Using PBE in Quantum ESPRESSO, we look for the strain along [001] under uniaxial stress that gives Ba2ZrTiO6 (P4/mmm) a minimum direct gap of 2.36 eV, within 0.01 eV. Calculations are available only at the following settings: -1, 0, +1 and +2 %.

A first calculation at 0 % yields 2.32 eV.

The value is too low. Since one run alone does not show which way to go, we make a second at +1 %, which gives 2.28 eV.

By a linear estimate from the two latest runs the target lies at about -1.0 %, so the next run is made at -1 %, the nearest setting available. It gives 2.35 eV.

The target of 2.36 eV is thus met within the tolerance, and the search ends.